**Finding a crystal with a set substitution energy among caesium-doped crystals**

Among 16 caesium-doped crystals, we look for one with a substitution energy of 5.32 eV within 0.20 eV. r2SCAN calculations in VASP handle one candidate after the other.

Earlier calculations give the distance to the site's neighbours of each candidate, listed below.

```
candidate,crystal structure,defect,mean distance to neighbours (Å)
KMgF3,cubic perovskite,"Cs-doped, cell of 35 atoms",2.90
BaYAgTe3,Cmcm,"Cs-doped, cell of 36 atoms",3.78
Ba3Si4,P4_2/mnm,"Cs-doped, cell of 28 atoms",3.57
K4ZnAsP,R3m,"Cs-doped, cell of 28 atoms",3.78
RbScCdN2,P-4m2,"Cs-doped, cell of 30 atoms",3.23
RbZn4As3,P4/mmm,"Cs-doped, cell of 32 atoms",3.97
BaPd5,P6/mmm,"Cs-doped, cell of 36 atoms",3.45
Rb,bcc,"Cs-doped, cell of 32 atoms",5.07
BaScGeH,P-6m2,"Cs-doped, cell of 32 atoms",2.88
BaWO4,I4_1/a,"Cs-doped, cell of 24 atoms",2.95
K3Nb3B2O12,P31m,"Cs-doped, cell of 40 atoms",3.14
BaY2O4,spinel,"Cs-doped, cell of 56 atoms",2.67
K2SiF6,Fm-3m,"Cs-doped, cell of 36 atoms",3.01
KH,rock salt,"Cs-doped, cell of 32 atoms",3.01
BaCu2O2,I4_1/amd,"Cs-doped, cell of 30 atoms",3.09
Rb2TeBr6,Fm-3m,"Cs-doped, cell of 36 atoms",3.88
```

For caesium-doped crystals, earlier results link a larger distance to the site's neighbours to a lower substitution energy in most cases, and the choice of the next candidate follows this trend.

We start with Cs-doped Rb2TeBr6, whose substitution energy comes out as −0.25 eV.

Too low, so we choose Cs-doped BaY2O4, whose distance to the site's neighbours is smaller at 2.67 Å. Its result is 5.42 eV.

This crystal meets the target, and the search ends.